Calculations with PBEsol in VASP are run on one candidate at a time to find which of 15 crystals that contain titanium has a density of states near the Fermi level of 1.258 states/eV per atom, within 0.020 states/eV per atom.

Earlier calculations give the volume per atom of each candidate, and these values are listed in the following table.

\begin{tabular}{lrr}
\hline
candidate & structure & volume per atom (Å³) \\
\hline
YTiGa & P4/nmm & 20.9 \\
ZrTiMo2Si4 & Pm & 14.8 \\
TiAlBi2O6 & P4/mmm & 11.4 \\
TiAl2Cu & Imm2 & 14.6 \\
TiVGe2 & Pmmm & 14.7 \\
ZrTiN2 & P-3m1 & 10.9 \\
TiMo4N5 & R-3m & 9.7 \\
Ti2TaCoSi4 & Pmmm & 13.6 \\
Ti2AlAs3 & P-6m2 & 17.4 \\
HfTiMo2N4 & Pmm2 & 10.0 \\
Ti2MnCuO6 & R3 & 10.1 \\
Ti4Cu3Ag & Amm2 & 14.5 \\
MgTi6AlC2 & P4/mmm & 14.6 \\
Ti3CN2 & I4/mmm & 9.5 \\
HfTi2MoC4 & C2/m & 10.5 \\
\hline
\end{tabular}

Since earlier results for crystals that contain titanium show that those with a larger volume per atom mostly also have a higher density of states near the Fermi level, the volume per atom served as a guide in choosing the next candidate. The first candidate is ZrTiN2, which gives 0.423 states/eV per atom. To bring the value up, the search turns to YTiGa, which has a larger volume per atom of 20.9 Å³. Its result is 1.244 states/eV per atom. With this the search ended, since this crystal meets the target of 1.258 states/eV per atom, after two runs in total.